Maximum zone-centre phonon frequency without LO shift of C (single layer) as a function of strain along a shortest lattice vector under uniaxial stress

The question is this. At what strain along a shortest lattice vector under uniaxial stress does the maximum zone-centre phonon frequency without LO shift of C (single layer) reach 1567 cm⁻¹, within 7 cm⁻¹? We answer it with LDA calculations in VASP. The available settings are -3, -1.5, 0, +1.5 and +3 %. No others can be run.

We start at 0 %. The result is 1597 cm⁻¹. The result lies above the target, and one run gives no direction. So we also run at +3 %, which gives 1548 cm⁻¹. A straight line through the last two runs reaches the target at about +1.8 %. The nearest setting available is +1.5 %. It gives 1571 cm⁻¹. This is within the tolerance, so the search ends.